Among 14 films that contain vanadium, an ionisation energy of 3.08 eV (tolerance 0.20 eV) is sought. Each candidate is calculated in turn with r2SCAN using the unnamed code. Candidates and their band gap, from prior calculations:

| candidate | crystal structure | film | band gap (eV) |
|---|---|---|---|
| V2O5(100) | Pmmn | 7.1 Å | 2.33 |
| YVO4(101) | I4_1/a | 13.7 Å | 3.34 |
| V2Mn2O7(010) | C2/m | 4.3 Å | 0.97 |
| Li2VO2F(110) | C2/m | 7.9 Å | 0.64 |
| BiVO4(101) | I4_1/a | 14.0 Å | 2.69 |
| Ca2VN3(001) | C2/c | 17.2 Å | 1.85 |
| Na3VO4(100) | I-42m | 12.5 Å | 2.97 |
| VTlO3(010) | Pbcm | 21.9 Å | 3.03 |
| MgVO3(110) | Cmcm | 9.3 Å | 1.37 |
| V2Cd2O7(110) | C2/m | 5.5 Å | 3.06 |
| Mg4VO5(001) | I4/m | 4.2 Å | 0.28 |
| HfVO4(010) | Cmmm | 6.6 Å | 0.15 |
| LuVO4(110) | I4_1/amd | 7.5 Å | 3.02 |
| VTl2CS(11-20) | P-6m2 | 3.5 Å | 0.69 |

Trend from earlier results, limited to films that contain vanadium: larger band gap, mostly higher ionisation energy. Candidates are picked accordingly.

For Na3VO4(100), the first candidate, the ionisation energy comes out as 5.64 eV. Too high. The next choice is MgVO3(110), whose band gap is smaller at 1.37 eV. It yields 4.48 eV. The value is above the target, so Li2VO2F(110) comes next. Its band gap, 0.64 eV, is smaller, and its result is 3.20 eV. The target value 3.08 eV is met by this crystal, and the search stops.